### Selecting from crystals that contain nickel by degree of spin polarisation near the Fermi level

This entry records a search among 12 crystals that contain nickel for one with a degree of spin polarisation near the Fermi level of 99 %, within 4 %. Candidates are calculated one after another with HSE06, using the unnamed code.

Previously calculated values of the mean nearest-neighbour distance are as follows for each candidate.

| candidate | structure | mean nearest-neighbour distance (Å) |
|---|---|---|
| Ni2Rh7 | P-31m | 2.620 |
| NiAgO2 | R-3m | 1.989 |
| CoNiSe2 | R-3m | 2.334 |
| Al4CoNi3 | P4/mmm | 2.485 |
| Fe7Ni2 | P-31m | 2.501 |
| NiRuGe | P4/nmm | 2.399 |
| CoNi3 | Cu3Au type | 2.501 |
| LiNi8 | I4/mmm | 2.467 |
| NiCuO2 | R-3m | 1.844 |
| Fe2NiPt5 | I4/mmm | 2.712 |
| CoNi | CsCl type | 2.462 |
| Fe2NiSn | F-43m | 2.610 |

For crystals that contain nickel, previous results suggest that the degree of spin polarisation near the Fermi level is mostly lower when the mean nearest-neighbour distance is larger, and the candidates are chosen with this in mind.

First, NiRuGe is calculated: 47 %. Too low, so NiAgO2 is chosen next for its smaller mean nearest-neighbour distance of 1.989 Å. Its result is 100 %. With this result the crystal sought has been found, and the search ends.